Finding the thickness of a film with (110) faces at which CsCl (rock salt) reaches a target electron affinity

At which thickness of a film with (110) faces does the electron affinity of CsCl (rock salt) come to 1.086 eV, within 0.005 eV? This was determined from HSE06+D3(BJ) calculations in VASP. The crystal structures used here had previously been relaxed with PBE. Only the settings 7.5, 12.5, 17.5 and 22.5 Å are accessible in the present set of runs.

Starting from 7.5 Å, we obtain 1.231 eV. 12.5 Å was tried next, because the first run, made at the end of the range of settings, gave a value that was too high and left candidates on one side only. It gave 1.124 eV. Because the previous step did not go far enough, the next run was at 17.5 Å. It gives 1.083 eV. The result agrees with the target of 1.086 eV within the tolerance, so the search stopped here.